To find the biaxial strain in the (0001) plane at which TiB2 (P6/mmm) has a density of 4.420 g/cm³, within 0.010 g/cm³, a series of PBE calculations was run in VASP. Runs can be performed at -1, 0, +1 and +2 %, and at no settings in between.

At 0 %, the first calculation gives a value of 4.489 g/cm³. At this point the result is too high. It is known that stretching a crystal usually lowers its density. This points the search toward +2 %, where the value is 4.354 g/cm³. According to a straight line through the previous two runs, the target lies at about +1.0 %. At +1 %, the setting closest to this, the calculation gives 4.421 g/cm³. The result lies within the tolerance, and the search is complete after three runs.